### Searching crystals of space group P3m1 that contain oxygen for a chosen longitudinal speed of sound

Which of 13 crystals of space group P3m1 that contain oxygen has a longitudinal speed of sound of 4.289 km/s, within 0.090 km/s? The longitudinal speed of sound is calculated with CHGNet 0.3.0 in the chgnet package, one candidate at a time. Earlier calculations give the volume per atom for each candidate, as listed below.

| candidate | volume per atom (Å³) |
|---|---|
| Cd5CoO6 | 16.25 |
| MgZn2O3 | 12.37 |
| ZrHfGeO6 | 10.60 |
| MgCd2O3 | 15.52 |
| Mg5CoO6 | 12.30 |
| MgZn4CdO6 | 13.11 |
| MgCuO2 | 11.87 |
| FeCuSO | 15.20 |
| MgCo2O3 | 12.27 |
| MgCoO2 | 12.26 |
| MgCdCo4O6 | 12.99 |
| Cs2KScV2O8 | 18.03 |
| CsYWMoO8 | 22.85 |

Earlier results for crystals of space group P3m1 that contain oxygen show that those with a larger volume per atom mostly have a lower longitudinal speed of sound. This guides the choice of the next candidate.

The search starts with Cd5CoO6, which gives 4.423 km/s. The result is above the target. A crystal with a larger volume per atom is next, Cs2KScV2O8 at 18.03 Å³, and it gives 4.327 km/s. The result meets the target value 4.289 km/s. This crystal is the one sought, found after two runs.